# Screening crystals that contain germanium by effective electron mass

Task: which of 8 crystals that contain germanium has an effective electron mass of 0.154 mₑ, within 0.020 mₑ? We calculate the effective electron mass with r2SCAN in the unnamed code, one candidate at a time. Earlier calculations provide one more number per candidate, the band gap. See the table.

| candidate | structure | band gap (eV) |
|---|---|---|
| SiGe3N4O2 | P1 | 3.906 |
| Mg3ZnGe2O8 | R-3m | 3.179 |
| Cd2SiGeP4 | I-4 | 1.614 |
| MgZnSiGeO6 | R3 | 4.475 |
| MgGeSn2O6 | R3 | 2.370 |
| Si6GeSnO16 | C2 | 4.725 |
| Si9Ge2Sn | P31m | 0.502 |
| Zn2GeSnAs4 | I-4 | 0.476 |

Among crystals that contain germanium, the effective electron mass is mostly larger where the band gap is larger. This is known from earlier results. We choose candidates with it in mind.

1. The first candidate is MgGeSn2O6. The calculation gives 0.751 mₑ.
2. The result is too high, so we go to a smaller band gap. The next candidate is Zn2GeSnAs4 (band gap 0.476 eV). We get 0.032 mₑ.
3. The linear estimate for the band gap is about 0.797 eV. No crystal left matches it exactly. Si9Ge2Sn comes closest with 0.502 eV and gives 0.280 mₑ.

After three runs, no crystal was found. The results point to a band gap from 0.476 eV to 0.502 eV. None of the remaining candidates falls in this window. Zn2GeSnAs4 came closest, at 0.032 mₑ.